We searched 11 films with (0001) faces for a crystal whose ionisation energy equals 9.3 eV to within 0.1 eV, calculating one candidate at a time with PBE+D3(BJ) in VASP. Before the properties were calculated, each structure had been relaxed at the PBEsol level. Earlier calculations had given the band gap of every candidate. These values are collected in the following table.

| candidate | crystal structure | film | band gap (eV) |
|---|---|---|---|
| GeO2(0001) | P3_221 | 7.6 Å | 2.69 |
| CO2(0001) | P3_121 | 4.6 Å | 5.48 |
| SnO2(0001) | P3_221 | 10.4 Å | 1.78 |
| MgSnO3(0001) | R-3 | 18.8 Å | 2.90 |
| Bi2O3(0001) | R-3c | 4.6 Å | 1.94 |
| Si15Sb2N18(0001) | – | 7 Å, Sb at the surface | 1.47 |
| Si3N4(0001) | P6_3/m | 7.3 Å | 1.88 |
| Sn3N4(0001) | P6_3/m | 3.4 Å | 1.24 |
| Al2O3(0001) | R-3c | 4.3 Å | 3.33 |
| SiO2(0001) | P3_221 | 5.4 Å | 3.55 |
| Si15As2N18(0001) | – | 7 Å, As at the surface | 1.15 |

Candidates were selected using the trend found earlier for films with (0001) faces: a larger band gap mostly came with a higher ionisation energy. For SnO2(0001), the first crystal calculated, the result was 7.3 eV. The next candidate, SiO2(0001), was chosen for its larger band gap of 3.55 eV, because the previous value was too low. It gave 8.2 eV. The value was below the target. A crystal with a larger band gap, CO2(0001) at 5.48 eV, was calculated next and yielded 9.3 eV. This matched the target of 9.3 eV within the tolerance, so this crystal was the one being looked for.